The question is at which biaxial strain in the (001) plane the maximum zone-centre phonon frequency without LO shift of HfGeO4 (Cmmm) reaches 723.75 cm⁻¹, within 6.00 cm⁻¹. Calculations with SevenNet-l3i5 in SevenNet are used to answer it. It should be recorded that runs were possible at -3, -1.5, 0, +1.5 and +3 % and at no other settings.

Starting at 0 %, the calculation yielded 757.64 cm⁻¹. As the value is too high and the direction is not yet known, a second point was calculated at -1.5 %. The result was 790.91 cm⁻¹. The last two results, joined by a straight line, indicate roughly +1.5 %. At +1.5 %, the closest setting, the result was 727.61 cm⁻¹. This result falls within the accepted tolerance around the target of 723.75 cm⁻¹. No further setting was tested.